The electron affinity of GaInSeS (single layer) as a function of biaxial strain in its plane

Calculations with HSE06@PBE, run in GPAW, were set up to find the biaxial strain in its plane at which the electron affinity of GaInSeS (single layer) reached 3.417 eV, give or take 0.006 eV. All crystal structures had been relaxed beforehand using r2SCAN. Only a fixed set of settings was available for the simulations: -0.75, 0, +0.75 and +1.5 %.

At 0 %, the starting point, the result was 3.376 eV. Since the result fell short and a single run said nothing about the direction, −0.75 % was tried next. It gave 3.338 eV.

The last two runs, joined by a straight line, pointed to roughly +0.81 %. At +0.75 %, the closest setting on offer, the result was 3.417 eV. This matched 3.417 eV closely enough, and the search was complete.